# Strain along [100] under uniaxial stress required for a given mean nearest-neighbour distance of Zn5Ni4Pt (C2/m)

The question is which strain along [100] under uniaxial stress brings the mean nearest-neighbour distance of Zn5Ni4Pt (C2/m) to 2.480 Å, within 0.001 Å. It is answered by PBEsol calculations carried out with VASP. Runs are available at -3, -1.5, 0, +1.5 and +3 % and at no intermediate or further settings.

Starting at +3 %, the calculated value is 2.483 Å. It is known that stretching a crystal usually moves its atoms apart. With the current value too high, this points to 0 % as the next setting. The run gave 2.476 Å.

A straight line through the last two runs reaches the target at about +1.7 %. The nearest available setting is +1.5 %, which gives 2.480 Å. This is within the tolerance, so the search ends after three runs.